Finding the right share of Cl replaced by Br for a chosen lattice parameter a in Au4N3Cl3 (C2)

At which share of Cl replaced by Br does the lattice parameter a of Au4N3Cl3 (C2) reach 11.6097 Å, within 0.0050 Å? Calculations with PBE in Quantum ESPRESSO can answer this. Runs were possible at a fixed set of settings only. These were 0, 33.3, 66.7 and 100 %.

A first calculation at 66.7 % gives 11.6367 Å. The result is above the target. We need a second point to learn the direction. At 33.3 %, we get 11.6104 Å. This is close enough to the target of 11.6097 Å. The search stops after two runs.